Setting the volume per atom of AgAuS (Cmcm) through the biaxial strain in the (001) plane

Target: a volume per atom of 19.764 Å³ for AgAuS (Cmcm), within 0.010 Å³. The setting varied is biaxial strain in the (001) plane, and each run is carried out with PET-OMat-S+D3(BJ) in UPET 0.3.1. The permitted settings are fixed at -0.75, 0, +0.75 and +1.5 %, and no other values can be requested.

Starting at -0.75 % gives a value of 19.609 Å³.

At this point the result is too low. It is known that stretching a crystal usually gives it more volume, so the search moves to +0.75 %, obtaining 19.768 Å³.

With this value inside the tolerance, the workflow finishes.

By interpolation, the setting giving exactly 19.764 Å³ is about +0.712 %.